Using SevenNet-0 in SevenNet, we calculate the Debye temperature of 12 crystals of four elements one by one until one reaches 191.0 K within 10.0 K. Each candidate already has a calculated volume per atom, shown in the table.

```
candidate	structure	volume per atom (Å³)
TaAlCoIr	P4mm	13.7
Ba2LaAsO6	Fm-3m	15.3
Cd2SeSO8	Pm	13.7
Ba2ScTaO6	Amm2	14.5
NbW2CN2	P3m1	10.8
ScAlIn2N4	Cmmm	11.7
LaYAl2O6	P-3m1	12.9
Sc2GaInO6	R3	11.8
InSbOF5	C2/m	15.8
TaPb2BiO6	R-3	15.6
V2ZnCdO7	C2	13.7
HfZn2SiO6	P2_1/c	10.0
```

The search draws on earlier results for crystals of four elements, in which the Debye temperature is mostly lower where the volume per atom is larger.

Our first calculation, on Ba2ScTaO6, returns 432.0 K. Too high. The next candidate, InSbOF5, has a larger volume per atom (15.8 Å³) and yields 190.7 K. It is the crystal the search is after, so no further candidate is checked.